# A screen of crystals of space group I-4m2 that contain ruthenium for a chosen elastic constant C13

The task is to find, among 9 crystals of space group I-4m2 that contain ruthenium, a crystal with an elastic constant C13 of 159.16 GPa within 0.90 GPa. We calculate one candidate after another with PBEsol, using VASP 6.6.1. The table below lists the formation energy for each candidate, taken from earlier calculations.

\begin{tabular}{lr}
\hline
candidate & formation energy (eV/atom) \\
\hline
TiNiRuSi2 & -0.622 \\
TiPtRuSi2 & -0.670 \\
HfNiRuSi2 & -0.775 \\
NbNiRuSi2 & -0.544 \\
NbAl2Ru & -0.351 \\
ZrNiRuSi2 & -0.841 \\
HfPdRuSi2 & -0.754 \\
ZrPtRuSi2 & -0.917 \\
HfPtRuSi2 & -0.834 \\
\hline
\end{tabular}

To choose the next candidate, I rely on earlier results for crystals of space group I-4m2 that contain ruthenium: those with a higher formation energy mostly have a higher elastic constant C13. For the first candidate, NbNiRuSi2, we obtain 157.56 GPa. This is below the target, so we pick a crystal with a higher formation energy next: NbAl2Ru, with a formation energy of -0.351 eV/atom. It gives 159.41 GPa. That is close enough to 159.16 GPa, and the search ends with this crystal.